Using SIESTA 5.4.2 with WC, the formation energy is calculated for one of 10 crystals of space group I-4m2 after another, until one comes within 0.0100 eV/atom of −2.6211 eV/atom.

For each candidate, the volume per atom is known from earlier calculations:

<table>
<tr><th>candidate</th><th>volume per atom (Å³)</th></tr>
<tr><td>HfSi2GeO8</td><td>10.21</td></tr>
<tr><td>GeBiSbSe4</td><td>26.86</td></tr>
<tr><td>GaGeBiS4</td><td>21.77</td></tr>
<tr><td>GaGeBiTe4</td><td>30.12</td></tr>
<tr><td>GaGeBiSe4</td><td>24.83</td></tr>
<tr><td>GeBiSbTe4</td><td>32.20</td></tr>
<tr><td>GeBiSbS4</td><td>23.77</td></tr>
<tr><td>Hg5Se4S</td><td>29.03</td></tr>
<tr><td>TiSi</td><td>15.62</td></tr>
<tr><td>GaSi</td><td>16.88</td></tr>
</table>

For crystals of space group I-4m2, earlier results point to a simple pattern: the volume per atom and the formation energy tend to rise together. A larger volume per atom mostly means a higher formation energy, and the choice follows from that.

The first crystal calculated is GaGeBiS4. Its formation energy is −0.3015 eV/atom. Too high. Moving to a smaller volume per atom, the next choice is HfSi2GeO8 (10.21 Å³), which yields −2.6211 eV/atom. This crystal is within the tolerance, and the search is complete.